### Dependence of the band gap of ZrHf3O8 (P-42m) on biaxial strain in the (001) plane

A target band gap of 4.936 eV, with a tolerance of 0.020 eV, is set for ZrHf3O8 (P-42m). The required biaxial strain in the (001) plane is located by calculations with LAK in VASP. The crystal structures had been relaxed beforehand with PBEsol. The available settings are limited to -1, 0, +1 and +2 %.

A value of 5.139 eV results from the initial run at 0 %. This is too high, and one run does not show which way to go, so a second run is made at +2 %. It gives 4.711 eV. A straight line through the last two runs reaches the target at about +0.9 %. The nearest available setting, +1 %, gives 4.933 eV. The result is close enough to 4.936 eV, so the search is ended. In total, three runs were made.